Bulk modulus of crystals of space group R3m that contain tellurium and selection of a candidate

This search concerns 14 crystals of space group R3m that contain tellurium, of which one with a bulk modulus within 1.00 GPa of 43.79 GPa is to be found. Each candidate is evaluated separately in CP2K with PBE.

Earlier calculations provide the formation energy for every candidate, as shown below.

| candidate | formation energy (eV/atom) |
|---|---|
| Hg4Te3Se | −0.2545 |
| GaAuTe2 | −0.1731 |
| Li3NbTe3S | −0.8640 |
| ZnCdTe2 | −0.4399 |
| ZnSnTeSe | −0.4280 |
| KScTeS | −1.5283 |
| KLaTeS | −1.6980 |
| LiYTe2 | −1.0485 |
| LiInTe2 | −0.5715 |
| CdPbTeS | −0.4081 |
| CdPbTeSe | −0.4769 |
| Li3NbTeS3 | −1.0739 |
| ScAuTe2 | −0.6292 |
| Cd3Hg2Te5 | −0.3355 |

For crystals of space group R3m that contain tellurium, earlier results indicate that the bulk modulus is mostly higher where the formation energy is higher. The candidates are chosen on this basis. LiYTe2 was calculated first and yielded 18.03 GPa. To bring the value up, the next pick had a higher formation energy. It was GaAuTe2, whose formation energy was −0.1731 eV/atom, and the result was 43.94 GPa. The target of 43.79 GPa is thereby met within the tolerance, and this crystal is identified as the one sought.